Aim: find the biaxial strain in the (010) plane at which HfTa2Si6 (C222) has a mean nearest-neighbour distance of 2.604 Å, within 0.001 Å. Method: PET-OMat-S, run in UPET. No setting other than 0, +0.8, +1.6 and +2.4 % can be run.

First run at +2.4 %: the result is 2.620 Å. +0.8 % is tried next because the value so far is too high and stretching a crystal usually moves its atoms apart. The result is 2.604 Å. That meets the target of 2.604 Å within the tolerance, so no further runs are needed.